We sought the biaxial strain in the (100) plane at which HfTi5N6 (C2/m) had a density of 6.73 g/cm³, within 0.03 g/cm³, and answered the question with r2SCAN in VASP. Only the settings -2.4, -1.2, 0, +1.2 and +2.4 % were open to calculation.

The first run, at 0 %, gave 7.00 g/cm³. Because stretching a crystal usually lowers its density, and the value up to this point was too high, +1.2 % was taken as the next setting. It yielded 6.87 g/cm³. A straight line through the two most recent runs met the target at roughly +2.5 %. Since +2.4 % was the nearest available setting, it was taken next. It gave 6.75 g/cm³. This lay within the tolerance of the target, and the search ended there after three runs.